# Finding the strain along [001] under uniaxial stress that gives SiO2 (Pna2_1) a wanted effective electron mass

The question is which strain along [001] under uniaxial stress gives SiO2 (Pna2_1) an effective electron mass of 0.680 mₑ, to within 0.006 mₑ, and it is answered by PW91 calculations in SIESTA 5.4.2. Before these calculations, the structures were relaxed with PBE, which is not the method used for the values themselves. Calculations are available only at -3, -1.5, 0, +1.5 and +3 %, so the answer has to be chosen from among these settings.

Starting at +3 %, the result is 0.796 mₑ. We started at one end of the available settings, and the value there is too high. Only the settings on the opposite side can help, so the next run uses 0 % and yields 0.725 mₑ. A linear estimate based on the last two runs gives about -1.9 %. The nearest possible setting, -1.5 %, yields 0.694 mₑ. This moved towards the target but fell short, so we go further, to -3 %, and obtain 0.676 mₑ. The result agrees with 0.680 mₑ to within the tolerance, and no further runs are needed.